Finding the share of Si replaced by As that gives PdPt3Si4 (Pm) its wanted lattice parameter a

For PdPt3Si4 (Pm), we search for the share of Si replaced by As that brings the lattice parameter a to 5.6600 Å, within 0.0070 Å. Each run uses PET-OMat-S in UPET. Only the settings 0, 6.25, 12.5 and 25 % are available for a run, and the search stays within them.

Starting at 12.5 %, we find 5.6834 Å. The value is too high, but one run cannot tell us the direction. So we try 0 % and obtain 5.6229 Å. From a straight line through the last two points, the target lies at about 7.7 %. The nearest setting, 6.25 %, gives 5.6559 Å. The result falls within the tolerance, which completes the search.

All runs from the steps above appear in the table below, in the sequence in which they take place.

| share replaced (%) | a (Å) |
|---|---|
| 12.5 | 5.6834 |
| 0 | 5.6229 |
| 6.25 | 5.6559 |